The aim is to find the biaxial strain in the (0001) plane that brings the in-plane stress of TaSnSe4 (P-3m1) to −4.806 GPa within 0.400 GPa, using PBE+D3(BJ) calculations performed in VASP. The available runs are restricted to the settings -3, -1.5, +1.5 and +3 %.

At −1.5 %, the first run yields −2.327 GPa. The last value was too high. Because more stretching needs more tensile stress, the search continued at −3 %, where the value is −4.962 GPa. With this result the target of −4.806 GPa is met within the tolerance, and the search ends.